Tuning the volume per atom of Ga3InO6 (Cm) by biaxial strain in the (001) plane

We determine the biaxial strain in the (001) plane at which the volume per atom of Ga3InO6 (Cm) reaches 12.019 Å³, within 0.010 Å³, using GFN1-xTB calculations in tblite. Calculations are available only at 0, +0.5, +1 and +1.5 %.

The first run, at 0 %, gives 11.855 Å³. The value so far is too low. Since stretching a crystal usually gives it more volume, the next run used +0.5 %, which gave 11.938 Å³.

Drawing a straight line through the last two results gives about +0.99 % for the target. At +1 %, the nearest setting available, the result is 12.022 Å³. This result lies within the tolerance, which ends the search after three runs.